## MgZnO2 (P3m1): finding the strain along [11-20] under uniaxial stress that gives the wanted uniaxial stress

Using PBEsol in the unnamed plane-wave code, I searched for the strain along [11-20] under uniaxial stress at which MgZnO2 (P3m1) has a uniaxial stress of 3.238 GPa, to within 0.400 GPa. The available runs cover -3, -1.5, +1.5 and +3 % and nothing in between.

Starting at −1.5 %, I obtain −1.847 GPa. With the value too low, I used what is known from physics: more stretching needs more tensile stress. That pointed me to +1.5 %, and the run gave 1.731 GPa. The linear estimate from the last two points is +2.8 %. I take +3 % as the nearest available setting. It gives 3.347 GPa. This result meets the target within the tolerance, and three runs were enough.

All runs described above are listed below in the order I made them.

| strain (%) | uniaxial stress (GPa) |
|---|---|
| −1.5 | −1.847 |
| 1.5 | 1.731 |
| 3 | 3.347 |